### Tuning the lattice parameter a of CuPt (R-3m) by means of the pressure

Target: a lattice parameter a of 2.6740 Å for CuPt (R-3m), within 0.0020 Å. The setting varied is pressure, and each run is carried out with PET-OMAD-S in UPET 0.3.1. The permitted settings are fixed at 0, 3, 6, 9 and 12 GPa, and no other values can be requested.

A first calculation at 9 GPa returns 2.6636 Å.

Because pressure usually shortens the lattice parameters and the current value is too low, the workflow selects 6 GPa as the next setting. It returns 2.6739 Å.

This meets the target of 2.6740 Å within the tolerance, which concludes the search.